# Search among crystals that contain gallium for a set band gap

Search among 13 crystals that contain gallium for a band gap of 1.47 eV, tolerance 0.20 eV. Method: revPBE in GPAW, one candidate per run. Geometry relaxation was done with a different method, PBEsol, before these calculations.

Candidates and their known mean atomic mass:

<table>
<tr><th>candidate</th><th>structure</th><th>mean atomic mass (u)</th></tr>
<tr><td>Al3GaO6</td><td>Cm</td><td>24.7</td></tr>
<tr><td>AlGaO3</td><td>R3c</td><td>28.9</td></tr>
<tr><td>GaCuO2</td><td>P6_3/mmc</td><td>41.3</td></tr>
<tr><td>AlGa4In3Sb8</td><td>Cm</td><td>101.5</td></tr>
<tr><td>AlGa2InP4</td><td>Pm</td><td>50.6</td></tr>
<tr><td>La2Ga3In9</td><td>Cm</td><td>108.6</td></tr>
<tr><td>Ga5As3P2</td><td>Cm</td><td>63.5</td></tr>
<tr><td>ZrGa2PbO6</td><td>R32</td><td>53.4</td></tr>
<tr><td>YAl2Ga4InN8</td><td>Pm</td><td>40.5</td></tr>
<tr><td>AlGa2N3</td><td>Cc</td><td>34.7</td></tr>
<tr><td>V2AlGaSe8</td><td>C2</td><td>69.2</td></tr>
<tr><td>GaInAsP</td><td>Cm</td><td>72.6</td></tr>
<tr><td>AlGaIn6N8</td><td>P3m1</td><td>56.1</td></tr>
</table>

Earlier results for crystals that contain gallium show that a higher mean atomic mass mostly goes with a smaller band gap. This guides the choice.

We start with GaInAsP. Result: 0.53 eV. Too low. We choose AlGaIn6N8, with a lower mean atomic mass of 56.1 u. It gives 0.41 eV. AlGaIn6N8 went the wrong way. So the mean atomic mass is not all that counts. We go on. Being too low, the value calls for a lower mean atomic mass. For YAl2Ga4InN8, with 40.5 u, the result is 1.55 eV. The target was 1.47 eV. This crystal meets it, so the search stops.